Finding the biaxial strain in the (0001) plane that gives TiO2 (P3_221) a chosen in-plane stress

The in-plane stress of TiO2 (P3_221) should come to -0.691 GPa, within 0.090 GPa. The question is which biaxial strain in the (0001) plane achieves this. Runs with PBEsol in VASP are used to find out. Only -1.5, -0.75, +0.75 and +1.5 % can be used. Other settings are not available for runs.

A first calculation at +0.75 % gives 0.507 GPa. So far the result is too high. Since more stretching needs more tensile stress, the search moves to -1.5 %. That run gives -0.977 GPa.

The last two runs define a straight line. It meets the target near -1.07 %. The run is made at -0.75 %, the nearest setting, and gives -0.505 GPa. The target, -0.691 GPa, sits between two neighbouring settings. These are -1.5 % and -0.75 %. Each result is outside the tolerance. -0.75 % gives the nearer value, -0.505 GPa. Interpolating between them gives roughly -1.05 %.